Finding the biaxial strain in the (001) plane that gives Ba2ZrSnO6 (Fm-3m) a chosen mean nearest-neighbour distance

Here the task is to find the biaxial strain in the (001) plane that brings the mean nearest-neighbour distance of Ba2ZrSnO6 (Fm-3m) to 2.286 Å, with a tolerance of 0.001 Å. The runs are done with PBE in VASP 6.6.1. For this question I work with the settings -1, 0, +1 and +2 % only, because those are the ones at which a run can be done.

The first run, at 0 %, gives 2.277 Å. I have a value that is too low. Because stretching a crystal usually moves its atoms apart, the next setting to try is +2 %, and it yields 2.286 Å. This is close enough to the target of 2.286 Å, and the search ends after two runs.